For ZrBrN (single layer), the minimum direct gap depends on the biaxial strain in its plane. The aim is a minimum direct gap of 2.03 eV, within 0.01 eV. We calculate it with TPSS in VASP 6.6.1. The geometries were not relaxed with the same method. They had been relaxed with PBEsol in advance. Runs are possible at -2, -1, 0, +1 and +2 %, and at no other setting.

A first calculation at 0 % yields 2.09 eV. So far the value is too high. To learn which way to go, we calculate at −2 % as well. This gives 2.26 eV. The last two runs define a straight line. It meets the target at roughly +0.7 %. The closest setting available is +1 %, with a result of 2.03 eV. The target is reached at +1 %, with 2.03 eV. In total, three runs were needed.